I ask which of 14 crystals that contain silicon has a mean nearest-neighbour distance of 2.5586 Å, within 0.0300 Å, and calculate the mean nearest-neighbour distance one candidate at a time with PBE in GPAW 26.7.0.

The mean atomic mass is already known for every candidate and is listed below.

```
candidate   structure  mean atomic mass (u)
SnSiO4             P2                 35.13
Cu2SiAsP         P4mm                 52.21
Ta2V3Si      P6_3/mmc                 90.47
WSiGe            Amm2                 94.85
Ti3VSi4            Pm                 38.36
TiVSi2Ge2        F222                 50.04
Ni3PdSiGe        Pmma                 63.87
Ni2Si3          P-3m1                 40.33
Si7Ge           P-43m                 33.65
Al2SiO5           P-1                 20.26
Si2PbC3         I-4m2                 49.90
Mg2Cu4SiSn      P-3m1                 56.20
CeRu2Si2       I4/mmm                 79.69
Si4GeSn2C5       P3m1                 40.20
```

I guide the selection by a trend seen in earlier results for crystals that contain silicon: a higher mean atomic mass mostly comes with a larger mean nearest-neighbour distance.

A first calculation for Mg2Cu4SiSn yields 2.4699 Å.

With the result below the target, I move to Ni3PdSiGe, whose mean atomic mass of 63.87 u is higher. The calculation gives 2.3942 Å.

With Ni3PdSiGe, the value moved away from the target. Evidently the mean atomic mass is not the only factor at play. Since the value is too low, the next candidate should have a higher mean atomic mass. I take CeRu2Si2 (79.69 u), which yields 2.5599 Å.

The value agrees with 2.5586 Å within the tolerance, so this crystal is the answer to the search.